## Locating the biaxial strain in the (100) plane at which MgZnO2 (P-4m2) attains a given strain normal to the plane

We seek the biaxial strain in the (100) plane at which the strain normal to the plane of MgZnO2 (P-4m2) equals -1.348 % to within 0.100 %. The calculations use PET-OMat-S+D3(BJ) as implemented in UPET. Runs are limited to -1.6, -0.8, +0.8 and +1.6 %, and no intermediate settings are available.

The initial calculation at -1.6 % yields 1.436 %. So far the value is too high. It is known that a crystal that is stretched in a plane usually gets thinner across it. The search therefore moves to +0.8 %, which gives -0.666 %. Drawing a straight line through the two most recent points gives about +1.58 % for the target. The closest setting we can use is +1.6 %, and it yields -1.293 %. The result is within the tolerance of the target value, so no further runs are needed.